# Density of La (P6_3/mmc) versus biaxial strain in the (0001) plane: search for a target value

We search for the biaxial strain in the (0001) plane that brings the density of La (P6_3/mmc) to 6.658 g/cm³, within 0.020 g/cm³, using PBEsol calculations in the unnamed plane-wave code. Results can be obtained for -2, -1, 0, +1 and +2 %, but not for intermediate or other settings.

Starting at 0 %, the result is 6.773 g/cm³.

Because stretching a crystal usually lowers its density, a value that is too high points to the next setting, +1 %. It gives 6.658 g/cm³.

With the target of 6.658 g/cm³ met within tolerance, no further run is needed. The search took two runs.